At which strain along [0001] under uniaxial stress does WMo2 (CdI2 type) attain a minimum optical phonon frequency of 173.57 cm⁻¹, to within 0.40 cm⁻¹? This was determined from PBEsol calculations performed with GPAW 26.7.0. Calculations are available only at the following settings: -1.5, 0, +1.5 and +3 %.

The search started at 0 % with a result of 177.00 cm⁻¹. This lies above the target. A second run at +3 %, needed to determine the direction of change, yields 181.85 cm⁻¹. From a linear estimate based on the last two runs, the target should be reached near -2.1 %. The run at -1.5 %, the nearest available setting, gives 173.30 cm⁻¹. The result is within the tolerance, so no further runs were required.

All of the calculations discussed in this section are listed below in the order of execution.

| strain (%) | min. optical phonon at Γ (cm⁻¹) |
|---|---|
| 0 | 177.00 |
| 3 | 181.85 |
| -1.5 | 173.30 |